## A screen of crystals of space group Pmn2_1 for a chosen formation energy

Among 10 crystals of space group Pmn2_1, the workflow searches for one with a formation energy of -0.5147 eV/atom within 0.0800 eV/atom. The formation energy is obtained from LDA calculations in CP2K, one candidate at a time.

For each candidate, the volume per atom is already known from previous calculations and is listed below.

```
candidate  volume per atom (Å³)
GaHO2                      7.64
Ga2NCl                    16.79
GaInSeS                   22.03
Mg2TeS                    27.17
CuAg2Sn                   16.42
Ge7Sn                     23.17
GeSnO4                    10.37
ScBN2                      8.41
AlBN2                      7.79
InAlN2                    12.49
```

For crystals of space group Pmn2_1, earlier results indicate that the formation energy is mostly higher where the volume per atom is larger. The search uses this to decide which candidate to try.

The first calculation is for Ge7Sn. Its formation energy comes out as 0.0533 eV/atom. Since the value is too high, a candidate with a smaller volume per atom is chosen next. This is Ga2NCl, whose volume per atom is 16.79 Å³, and its result is -0.5651 eV/atom. That meets the target of -0.5147 eV/atom within the tolerance, and the search stops after two runs.